Worked exercise: searching crystals that contain indium for a given Debye temperature

There are 15 candidates, all of them crystals that contain indium. We want one with a Debye temperature of 305.4 K, accurate to 10.0 K. The calculations use MACE-MPA-0, run in MACE 0.3.16.

Earlier calculations provide one number per candidate, the mean nearest-neighbour distance. The table shows them.

```
candidate       structure  mean nearest-neighbour distance (Å)
InRh            CsCl type                                2.804
Y2ScInO6               R3                                2.153
ScNb2InO8              P2                                1.974
CrIn2TeO8            Cmmm                                1.964
AlGaIn2O6              Pm                                1.971
In4Si3O12           I-43d                                1.754
Sc4GaIn3N8             Pm                                2.243
Mg14InSb            P-6m2                                3.161
In2AsP                R3m                                2.614
GaInN2              P-4m2                                2.036
Nb3In               Pm-3n                                2.743
Al2GaIn3Sb3As3       Pmm2                                2.610
AlGaInN3               Cm                                1.964
AlIn3Sb3N            P3m1                                2.554
GaIn3P4             P-43m                                2.486
```

For crystals that contain indium, earlier results link the mean nearest-neighbour distance to the Debye temperature. A larger mean nearest-neighbour distance mostly comes with a lower Debye temperature. The search follows this trend.

The search begins with AlGaInN3, which gives 557.6 K. That value is too high. A larger mean nearest-neighbour distance should help, so we try In2AsP (2.614 Å). The result is 242.0 K. We draw a straight line through the last two results. It reaches the target near a mean nearest-neighbour distance of 2.483 Å. The closest candidate left is GaIn3P4 (2.486 Å), which gives 301.8 K. This lies within the tolerance. The search therefore stops at this crystal.